# Biaxial strain in the (001) plane needed for a chosen minimum direct gap in RbKMg2F6 (P4/mmm)

We look for the biaxial strain in the (001) plane at which RbKMg2F6 (P4/mmm) has a minimum direct gap of 7.48 eV. A deviation of up to 0.01 eV is accepted. Each run is a PBEsol calculation with Quantum ESPRESSO 7.5. Runs are only possible at -2.4, -1.6, -0.8 and 0 %.

The first run, at 0 %, gives 7.40 eV.

The opening run used one end of the settings. Its value is below what we want. Only the settings on one side can help now. With -1.6 %, the result is 7.55 eV.

A linear estimate from the last two points puts the target near -0.85 %. We run -0.8 %, the closest setting. It gives 7.48 eV.

That is close enough to 7.48 eV. We stop after three runs.